The task is to pick out, from 14 crystals of space group R-3m, a crystal whose density is 5.480 g/cm³ within 0.200 g/cm³. Candidates are run one after another with PBE in CP2K 2026.2. The mean atomic mass of each candidate is already known:

```
candidate  mean atomic mass (u)
LaTaP2Cl2                 75.45
NbMo                      94.43
NiRuSi4                   45.35
Sc4Te2Se                  73.43
Ni3Ag2P                   70.47
ZrCdN2                    57.91
Al4Te3                    70.10
K2Sn2O3                   51.94
Zr3SiO8                   35.81
NiMoSi4                   44.50
Na2Li2SeO                 25.81
Pb5Te2S3                 138.74
Ta2Nb2WP5                 88.64
NiCuSi4                   39.10
```

Past results for crystals of space group R-3m: where the mean atomic mass is higher, the density is mostly higher too. Choosing candidates on that basis.

1. Began with Sc4Te2Se and got 4.951 g/cm³.
2. Too low, so next a crystal with a higher mean atomic mass: Ta2Nb2WP5 (mean atomic mass 88.64 u), which gives 9.106 g/cm³.
3. From a linear estimate the target should lie at a mean atomic mass of about 75.37 u. The nearest candidate still untried is LaTaP2Cl2, at 75.45 u, which gives 5.340 g/cm³.

This crystal meets the target of 5.480 g/cm³. Search ended after three runs.